The question was at which pressure the density of Al2Cd4AgIr (R3m) would be 8.7 g/cm³, with a tolerance of 0.1 g/cm³. It was answered by runs with PET-OMat-S in UPET 0.3.1. The runs were restricted to the following settings: 0, 5, 10, 15 and 20 GPa.

The search began at 0 GPa, where the calculation gave 8.1 g/cm³. 10 GPa was tried next and gave 9.2 g/cm³. It had been chosen because the value was too low and because pressure raises the density. From the last two runs, a linear estimate placed the target at roughly 5.5 GPa. The nearest setting available was 5 GPa, which gave 8.7 g/cm³. This lay within the tolerance, and no further settings were tried.